Setting the biaxial strain in the (001) plane to reach a chosen mean nearest-neighbour distance in MgGeSb2 (Pna2_1)

The task is to set the biaxial strain in the (001) plane so that the mean nearest-neighbour distance of MgGeSb2 (Pna2_1) is 2.6771 Å, give or take 0.0010 Å. We use PET-OMat-S+D3(BJ) calculations in UPET 0.3.1. Only the following settings are possible for the runs: -1, -0.5, 0, +0.5 and +1 %.

At 0 %, the first run gives 2.6824 Å.

The value so far is too high. We know that stretching a crystal usually moves its atoms apart. So the next run used -0.5 %. It gave 2.6769 Å.

So the target of 2.6771 Å is met within the tolerance. It took two runs.